Calculations with PET-OMat-S in UPET 0.3.1 serve to locate the strain along [1-100] under uniaxial stress at which Co2NiIr (P3m1) reaches a density of 12.658 g/cm³, within 0.004 g/cm³. Runs are possible at -0.5, 0, +0.5 and +1 % only, so the answer has to be one of these settings.

A first run is made at -0.5 % and gives 12.718 g/cm³.

It is known that stretching a crystal usually lowers its density. With the current value too high, this points to +0.5 %, and the result there is 12.660 g/cm³. Here the target of 12.658 g/cm³ is met within the tolerance, after two runs in total.